A crystal with a target volume per atom from a set of crystals that contain aluminium

One candidate at a time, SevenNet-0 calculations in SevenNet give the volume per atom of 16 crystals that contain aluminium, until one reaches 23.89 Å³ within 0.60 Å³. Known values of the mean atomic mass for the candidates:

| candidate | structure | mean atomic mass (u) |
|---|---|---|
| Al10GaInP6N6 | P1 | 30.2 |
| La2LuAlO6 | P4/mmm | 57.6 |
| TaAlO4 | Cmmm | 45.3 |
| GaAl3N4 | Pm | 25.8 |
| YAlIn2N4 | Cmmm | 50.2 |
| Al2GaBP4 | P3m1 | 32.3 |
| AlAuTe2 | P3m1 | 119.8 |
| Al4As3P | Amm2 | 45.5 |
| Al2GaAsP2 | Imm2 | 43.4 |
| Li3AlGa2SO5 | P1 | 24.9 |
| Al4CoAgRu2 | R-3m | 59.6 |
| GaAlAs2 | P3m1 | 61.6 |
| AlGaSbP | P3m1 | 62.4 |
| AlGa2Co3 | I4/mmm | 57.2 |
| Sc2Al2GaAs5 | Imm2 | 58.8 |
| AlB2BiO6 | C2 | 35.4 |

For crystals that contain aluminium, earlier results show mean atomic masses and volumes per atom rising together in most cases, and the choice of candidates follows this.

The volume per atom of GaAl3N4, the first candidate, comes out as 10.89 Å³. To raise the result, GaAlAs2 is chosen for its higher mean atomic mass of 61.6 u. It gives 23.70 Å³. This is within tolerance of the target, 23.89 Å³, so this crystal is the one sought. The search took two runs.